Selection of a crystal by minimum direct gap from crystals of space group Cmc2_1

Among 10 crystals of space group Cmc2_1, a crystal with a minimum direct gap of 1.2 eV, within 0.2 eV, was sought by calculating the minimum direct gap of one candidate after another with LDA in PySCF. The crystal structures used in these calculations had previously been relaxed with PBEsol. The mean atomic mass of each candidate is already known and is listed in the following table.

<table>
<tr><th>candidate</th><th>mean atomic mass (u)</th></tr>
<tr><td>Li2GeO3</td><td>22</td></tr>
<tr><td>Cs2S3</td><td>72</td></tr>
<tr><td>Li2SiO3</td><td>15</td></tr>
<tr><td>Cs2Te3</td><td>130</td></tr>
<tr><td>Si2N2O</td><td>20</td></tr>
<tr><td>Cs2Se3</td><td>101</td></tr>
<tr><td>Ge2N2O</td><td>38</td></tr>
<tr><td>Li2PbO3</td><td>45</td></tr>
<tr><td>Ti2N2O</td><td>28</td></tr>
<tr><td>Li2SnO3</td><td>30</td></tr>
</table>

In earlier results for crystals of space group Cmc2_1, the minimum direct gap mostly falls as the mean atomic mass rises, and this relation guided which candidate came next.

A calculation for Ti2N2O, the first candidate, yields 2.1 eV.

Since the value exceeds the target, the next candidate is Ge2N2O, whose mean atomic mass is higher at 38 u. Its result is 2.9 eV.

The outcome for Ge2N2O runs counter to the expected trend, so the mean atomic mass cannot be the sole guide. As the value is above the target, Cs2S3 is chosen next for its higher mean atomic mass of 72 u, and it gives 1.2 eV.

Its result meets the target of 1.2 eV within the tolerance, which identifies it as the crystal sought.